Among 10 crystals that contain gallium, which one reaches a basal-plane Drude plasma energy of 7.517 eV, within 0.100 eV? We calculate the basal-plane Drude plasma energy with PBEsol in VASP, candidate by candidate. Earlier calculations give the Fermi velocity of each candidate. The table lists these values.

\begin{tabular}{lr}
\hline
candidate & mean Fermi velocity (×10⁵ m/s) \\
\hline
NbGa2 (P6/mmm) & 4.583 \\
GaAg (WC type) & 11.737 \\
Ga2SbP (R-3m) & 9.446 \\
ZrGa3 (I4/mmm) & 7.303 \\
GaCuAg (P3m1) & 9.842 \\
TiGa2Ag (P4/mmm) & 4.864 \\
Ti2GaC (R-3m) & 4.260 \\
TiGa3 (I4/mmm) & 5.500 \\
GaInAs2 (R-3m) & 7.952 \\
GaAuPdSn (P3m1) & 8.863 \\
\hline
\end{tabular}

We know something from earlier results. In crystals that contain gallium, the basal-plane Drude plasma energy is mostly higher when the Fermi velocity is higher. The search uses this.

We calculate NbGa2 first. Its basal-plane Drude plasma energy is 4.530 eV. Too low. The next choice is GaAuPdSn, whose Fermi velocity is higher, at 8.863 ×10⁵ m/s. Its result is 7.586 eV. This is the crystal we were looking for. Its result matches the target, 7.517 eV.